## Lattice parameter a of Bi4AsBrO4 (C2/m) as a function of pressure

The search described here concerns the pressure at which the lattice parameter a of Bi4AsBrO4 (C2/m) attains 12.8392 Å, allowing a deviation of 0.0060 Å. It relies on calculations with PBEsol, run in CP2K 2026.2. Only the settings 0, 0.5, 1 and 2 GPa are accessible to calculation.

The search begins at 1 GPa, where the result is 12.8075 Å. The result so far is too low. The relation that pressure usually shortens the lattice parameters determines the side on which the search continues, and the calculation at 0.5 GPa yields 12.8383 Å. This value lies within the tolerance, and the search concludes.